Among 10 crystals of space group R3m, we look for an effective hole mass of 0.722 mₑ. A deviation of up to 0.030 mₑ is accepted. Candidates are calculated one by one with GLLB-SC, using GPAW 26.7.0. The atomic positions and cells were first relaxed with PBEsol.

Here is the minimum direct gap for each candidate, taken from earlier calculations.

```
candidate  minimum direct gap (eV)
ZnSnSeS                        1.8
AlBP2                          2.0
ZnCdSeS                        2.3
ZnCdTe2                        1.4
CdPbSe2                        2.7
B2CS                           3.7
AgCNO                          3.7
HfSiGe4N8                      3.1
GaInP2                         1.5
AlBAs2                         0.9
```

In crystals of space group R3m, minimum direct gap and effective hole mass mostly rise together: a larger minimum direct gap goes with a larger effective hole mass. Earlier results show this, and we use it here.

1. The search begins with AgCNO, which gives 1.156 mₑ.
2. Too high. We move to a smaller minimum direct gap and pick AlBP2, whose minimum direct gap is 2.0 eV. This gives 0.371 mₑ.
3. A straight line through the last two results puts the target at a minimum direct gap of about 2.8 eV. Of the remaining candidates, CdPbSe2 comes nearest (2.7 eV). It gives 0.644 mₑ.
4. From a straight line through the two most recent points, a minimum direct gap of about 2.9 eV is expected to meet the target. Among those left, HfSiGe4N8 (3.1 eV) is nearest, and its result is 0.965 mₑ.

The search ends here without a match. The results so far and the search rule place the wanted minimum direct gap between 2.7 eV and 3.1 eV. No untried candidate falls in that range. The closest result is that of CdPbSe2, at 0.644 mₑ.